Using PET-OMat-S in UPET, we search for the biaxial strain in the (100) plane at which the strain normal to the plane of NiCu3Ag2Sn2 (Pm) equals 3.5 % within 0.5 %. Runs are possible only at -3, -1.5, +1.5 and +3 %.

At +3 %, the first run gives -4.1 %. It is known that a crystal that is stretched in a plane usually gets thinner across it. With the value too low, the next setting is -1.5 %, and it gives 2.4 %. The change went the right way but not far enough. Moving on to -3 % gives 5.0 %. Neither -3 % nor -1.5 %, adjacent among the available settings, comes within tolerance of the target, although 3.5 % lies between their results. The nearer one is -1.5 % (2.4 %). Interpolating linearly, the target would be reached at about -2.1 %.

Runs to date, in order of execution:

```
strain (%),normal strain (%)
3,-4.1
-1.5,2.4
-3,5.0
```